We looked for a crystal among 9 chlorine-doped crystals whose change in volume per atom is 3.2 %, within 0.1 %, calculating one candidate at a time using r2SCAN in VASP 6.6.1. For reference, here is the distance to the site's neighbours of every candidate, taken from previous calculations.

```
candidate,crystal structure,defect,mean distance to neighbours (Å)
Zr3CN2,P-6m2,"Cl-doped, cell of 36 atoms",2.52
PbSe2,I4/mcm,"Cl-doped, cell of 24 atoms",2.96
Rh3Pb2S2,R-3m,"Cl-doped, cell of 28 atoms",2.47
SrCa4S5,R-3m,"Cl-doped, cell of 30 atoms",2.98
GaAgSe2,I-42d,"Cl-doped, cell of 32 atoms",2.74
GaSb,zinc blende,"Cl-doped, cell of 32 atoms",2.73
HgTe,zinc blende,"Cl-doped, cell of 32 atoms",3.02
ZnCdSeS,Pmm2,"Cl-doped, cell of 32 atoms",2.72
TiN,NiAs type,"Cl-doped, cell of 36 atoms",2.32
```

Among chlorine-doped crystals, a larger distance to the site's neighbours has mostly gone with a smaller change in volume per atom in earlier results, and the search uses this.

Starting with Cl-doped Zr3CN2, the calculated change in volume per atom is 1.9 %. Too low, so we looked for a smaller distance to the site's neighbours. The choice is Cl-doped TiN, whose distance to the site's neighbours is 2.32 Å, and the result is 3.2 %. The search is finished: this is the crystal that was sought, found after two runs.